For FeCoNi (P3m1), the strain along [0001] under uniaxial stress giving a volume per atom of 10.72 Å³ within 0.02 Å³ is sought by calculation (PBEsol, VASP 6.6.1). Settings that can be run are limited to -3, -1.5, 0, +1.5 and +3 %.

First run at 0 %: 10.63 Å³. Current value: too low. Since stretching a crystal usually gives it more volume, the next setting is +1.5 %. Result: 10.72 Å³. The target was 10.72 Å³, and this result is within tolerance. Done.